Here the goal is a mean nearest-neighbour distance of 1.905 Å for TiB2 (P6/mmm), within 0.004 Å, and the setting to vary is biaxial strain in the (0001) plane. All runs use PET-MAD-S 1.6 in UPET. The available runs are at -4.5, -3, -1.5 and 0 %, and computing at any other setting was not possible.

The first run, at -4.5 %, gives 1.895 Å. Here the physics helps: stretching a crystal usually moves its atoms apart. With the current value too low, the search moves to -1.5 %, giving 1.936 Å. At -3 %, between -4.5 % and -1.5 %, where the target must lie, the result is 1.914 Å. The search ends without a match. Results for -4.5 % and -3 % bracket 1.905 Å, yet both miss the tolerance. Of the two, -3 % is closer (1.914 Å). A linear estimate puts the target at about -3.7 %.